Which of 11 crystals of two elements has a volume per atom of 16.9 Å³, within 0.5 Å³? The volume per atom is computed one candidate at a time with PET-MAD-S 1.6 in UPET 0.3.1.

The mean atomic mass is already known for each candidate:

| candidate | structure | mean atomic mass (u) |
|---|---|---|
| Ag2S | Cmcm | 83 |
| V2Al5 | P4/mbm | 34 |
| LiAu3 | P6_3/mmc | 149 |
| CdAu4 | R-3m | 180 |
| MoN | I4/mmm | 55 |
| Al2Ga | Immm | 41 |
| SnC | R-3m | 65 |
| GeO2 | P4_2/mnm | 35 |
| SrSi2 | R-3m | 48 |
| TiOs2 | P6_3/mmc | 143 |
| La5Pb3 | P6_3/mcm | 165 |

For crystals of two elements, previous calculations show mean atomic mass and volume per atom mostly rising together: a higher mean atomic mass, a larger volume per atom. The choice follows from that. First up: MoN, giving 11.6 Å³. As the value fell short of the target, Ag2S, whose mean atomic mass is higher at 83 u, was calculated next and gave 20.3 Å³. By a linear estimate the target needs a mean atomic mass of about 72 u. I ran SnC (65 u), the nearest remaining, and got 16.5 Å³. SnC meets the target with 16.5 Å³, against 16.9 Å³, after three runs.